**Adjusting the biaxial strain in the (0001) plane to reach a target strain normal to the plane in Sc2RuBiO6 (R3)**

For Sc2RuBiO6 (R3), we want to find the biaxial strain in the (0001) plane at which the strain normal to the plane comes to 1.0 %, within 0.2 %. We answer this with calculations using PBE in VASP. To answer this, we work with a short list of settings: -1.5, -0.75, +0.75 and +1.5 %. No other settings can be used for the runs.

The search starts at +0.75 %, where the result is −1.0 %. At this point the result is too low. Here a basic fact helps us: a crystal that is stretched in a plane usually gets thinner across it. Following it, we choose −0.75 % for the next run and obtain 1.0 %. This is close enough to the target of 1.0 %, so the search ends after two runs.